## Search for the share of Al replaced by Si at which BaAl4 (I4/mmm) reaches a given lattice parameter c

Goal: a lattice parameter c of 11.23 Å for BaAl4 (I4/mmm), within 0.01 Å, by varying the share of Al replaced by Si. All runs use r2SCAN+rVV10 in the unnamed plane-wave code. Calculations can be run at 0, 2.08, 3.12 and 5 % and at no other settings.

At 0 %, the first calculation gives 11.29 Å.

Result of the first run, at the edge of the range: too high. The search therefore moves to the only side left and runs 3.12 %, obtaining 11.23 Å. With this result inside the tolerance, the search for 11.23 Å is complete.